# Screening crystals of space group P-3m1 by volume per atom

Which of the 12 crystals of space group P-3m1 has a volume per atom of 16.77 Å³, give or take 0.60 Å³? I checked one candidate at a time with PBE calculations in the unnamed plane-wave code. For guidance I had the mean atomic mass of all candidates already, as in this table.

\begin{tabular}{lr}
\hline
candidate & mean atomic mass (u) \\
\hline
Ti2SiGe2 & 54 \\
SiSbTe2 & 101 \\
Sc3Cl2 & 41 \\
Si3Bi2TeSe2 & 98 \\
NaCl & 29 \\
Sr2AlO & 55 \\
Ag & 108 \\
La2Hf2O & 130 \\
HfAl5N6 & 33 \\
Ni2Cu3 & 62 \\
YSc2Pt2 & 114 \\
Al & 27 \\
\hline
\end{tabular}

The guide here was a trend from earlier results for crystals of space group P-3m1, in which a higher mean atomic mass mostly comes with a larger volume per atom.

Ag came first and gave 17.87 Å³.

To bring the value down, I chose SiSbTe2, with a lower mean atomic mass of 101 u, and it gave 27.21 Å³.

The result for SiSbTe2 moved away from the target, against the rule of thumb, so the mean atomic mass is clearly not all that counts. With the result too high, Sc3Cl2 came next because of its lower mean atomic mass (41 u). It gave 23.24 Å³.

Since the result was too high, I moved to a crystal with a lower mean atomic mass, NaCl (29 u), and got 23.35 Å³.

Contrary to the rule of thumb, NaCl ended up further from the target, so other things besides the mean atomic mass matter too. With the result too high, Al came next because of its lower mean atomic mass (27 u). It gave 16.51 Å³.

That puts it within the tolerance, so I stopped the search with this crystal.